# Strain along [100] under uniaxial stress needed to reach a target volume per atom in YbSi (Cmcm)

The task is to find the strain along [100] under uniaxial stress at which YbSi (Cmcm) has a volume per atom of 22.511 Å³, to within 0.010 Å³. The calculations use PBEsol in VASP. The runs were limited to -0.8, 0, +0.8 and +1.6 %, and any answer has to be chosen from among these settings.

The search starts at +0.8 %, and the value there is 22.425 Å³. Because stretching a crystal usually gives it more volume, a result that is too low tells us which side to search on. The next run uses +1.6 % and gives 22.518 Å³. This is close enough to 22.511 Å³ to stop, after two runs in total.